For Cd3TeSeS (Imm2), the thickness of a film with (010) faces is sought at which the electron affinity comes to 3.56 eV, within 0.03 eV. Each run is a calculation with HSE06@PBE in GPAW. Prior to these calculations, all structures were relaxed with PBE. The set of settings at which calculations were possible is limited to 4.4, 6.6, 8.9 and 11.1 Å.

Calculated at 6.6 Å, the value is 3.95 eV. This value is too high. Since a single run does not indicate in which direction to proceed, a second calculation is made at 4.4 Å, which yields 3.55 eV. Since this agrees with the target of 3.56 eV to within the tolerance, the search concludes after two runs.